The aim here is to find the pressure at which the mean nearest-neighbour distance of Ni8Si3Ge (Imm2) reaches 2.313 Å within 0.001 Å, using MACE-MPA-0 calculations in MACE 0.3.16. Runs are available at 0, 2, 4, 6 and 8 GPa and at no other settings, which means the setting in question can only be one of these.

A first calculation at 8 GPa yields 2.307 Å.

It is known that pressure usually brings the atoms closer together. With the current value too low, this pointed the search toward 6 GPa, and the run there gave 2.313 Å. This satisfies the tolerance, and the search is complete.